**Selecting a candidate by formation energy from crystals that contain hafnium**

To find which of 14 crystals that contain hafnium reaches a formation energy of −1.669 eV/atom (within 0.100 eV/atom), candidates were run one by one with optB88-vdW in SIESTA.

Already available for all candidates is the mean atomic mass, shown below.

\begin{tabular}{lrr}
\hline
candidate & structure & mean atomic mass (u) \\
\hline
HfGeO4 & P2/c & 52.52 \\
HfGeN2 & P4/mmm & 69.78 \\
HfO2 & P4\_2/nmc & 70.16 \\
Zr2HfMoC2N2 & Cm & 63.62 \\
Zr3HfAlN3 & P-6m2 & 65.15 \\
Zr2Hf2AsC3 & R-3m & 81.30 \\
ZrHf3O8 & C2/m & 62.89 \\
ZrHf4N5 & I4/m & 87.52 \\
HfTa3O8 & C2/m & 70.78 \\
HfSeS & P3m1 & 96.51 \\
HfSnO4 & C2/m & 60.20 \\
Hf2TiGeO8 & P2 & 50.46 \\
Hf2GaC & P6\_3/mmc & 109.68 \\
BaSrZrHfO6 & Pmmm & 59.07 \\
\hline
\end{tabular}

Guided by earlier results for crystals that contain hafnium, where a higher mean atomic mass mostly came with a higher formation energy, the search picks candidates accordingly. Starting with ZrHf4N5 gives a formation energy of −2.148 eV/atom. Too low. Moving to a higher mean atomic mass, the next candidate is HfSeS (96.51 u), which gives −1.661 eV/atom. This is the crystal the search was looking for, so it ends here.